At which strain along [0001] under uniaxial stress does the density of Ti3Ta5C4 (P3m1) reach 11.280 g/cm³, within 0.005 g/cm³? Calculations with PBE in SIESTA answer this. The available runs use -1.5, -1, -0.5 and 0 %, and nothing lies in between.

The first run, at -1 %, gives 11.310 g/cm³. The current result is too high. Since stretching a crystal usually lowers its density, the next run moves to -0.5 %, which gives 11.277 g/cm³. The result falls within the tolerance, which completes the search.